### Tuning the volume per atom of CoPdSi2 (P2_1) through the biaxial strain in the (001) plane

For CoPdSi2 (P2_1), the biaxial strain in the (001) plane is to be found at which the volume per atom comes to 12.52 Å³, with a tolerance of 0.01 Å³. The runs are done with PET-OMat-S in UPET. Only the settings -1.6, -0.8, 0, +0.8 and +1.6 % can be used for the runs.

A first run at 0 % gives 12.58 Å³. It is known that stretching a crystal usually gives it more volume. With the current value too high, the search was therefore moved to -1.6 %, which gave 12.49 Å³. A straight line through the last two runs reaches the target at about -1.07 %. The nearest available setting, -0.8 %, gives 12.53 Å³. The result lies close enough to the target, and no further runs are needed. In total, three runs were made.

All runs described above are listed in the table below, in the order in which they were carried out.

| strain (%) | volume per atom (Å³) |
|---|---|
| 0 | 12.58 |
| -1.6 | 12.49 |
| -0.8 | 12.53 |